### Matching a target elastic constant C11 within crystals of space group Pm-3m

A crystal is sought among 12 crystals of space group Pm-3m whose elastic constant C11 lies within 20.0 GPa of 274.4 GPa. The candidates are calculated in turn with PBEsol, run in the unnamed code.

Earlier calculations have already determined the volume per atom of each candidate. These values are listed here.

| candidate | volume per atom (Å³) |
|---|---|
| Ti4O | 13.87 |
| Zr3HfCN3 | 11.92 |
| Co3NiSi8 | 12.57 |
| Co4N | 9.89 |
| WO | 11.49 |
| Ba3GaO | 30.59 |
| Sc3CuO | 15.72 |
| Hf4O | 17.63 |
| V3CdN | 12.45 |
| Ca3TaO4 | 12.27 |
| La3GaO | 24.12 |
| La3YO | 26.43 |

For crystals of space group Pm-3m, earlier results suggest that a larger volume per atom usually comes with a lower elastic constant C11, so the choice follows that trend. The first candidate is Co3NiSi8. Its elastic constant C11 comes out as 253.4 GPa. The result is below the target. The next candidate should have a smaller volume per atom, and Zr3HfCN3 (volume per atom 11.92 Å³) gives 581.1 GPa. The value is too high. Moving to a larger volume per atom, we calculate V3CdN, whose volume per atom is 12.45 Å³, and obtain 268.3 GPa. The search ends here after three runs: this crystal meets the target.